The search covers 14 films with (110) faces and stops at one whose ionisation energy is 4.967 eV, within 0.050 eV. Calculations use PBEsol in VASP 6.6.1, one candidate per run.

For each candidate, the band gap is already known from earlier calculations:

```
candidate,crystal structure,film,band gap (eV)
LiCuCl2(110),–,"7 Å, Cu at the surface",1.5
InP(110),zinc blende,22.9 Å,0.9
HgTe(110),–,"12 Å, Te at the surface",0.4
Li2S(110),antifluorite,22.1 Å,3.3
ZnO(110),zinc blende,6.4 Å,1.3
CsCl(110),rock salt,14.6 Å,4.3
LiAlH4(110),P-43m,11.3 Å,3.6
In2Se3(110),Imm2,11.6 Å,1.2
B3AsP2(110),–,"10 Å, As at the surface",0.4
RbK2Cl3(110),I4/mmm,9.5 Å,4.9
AgBr(110),rock salt,14.0 Å,0.6
LiTeH(110),Pmc2_1,11.2 Å,2.2
Ga2InAs3(110),Cmc2_1,8.0 Å,1.3
Cs2RbI3(110),I4/mmm,7.5 Å,4.0
```

Earlier results for films with (110) faces show that those with a larger band gap mostly have a higher ionisation energy. The search uses this to choose the next candidate. First calculated is CsCl(110). Its ionisation energy comes out as 5.524 eV. The result is too high, so the next candidate has a smaller band gap: Li2S(110), with 3.3 eV. It gives 5.396 eV. To lower the result, the search moves to a smaller band gap, choosing LiTeH(110) (2.2 eV). Its result is 4.976 eV. The value meets the target 4.967 eV within the tolerance, so this crystal is the result of the search.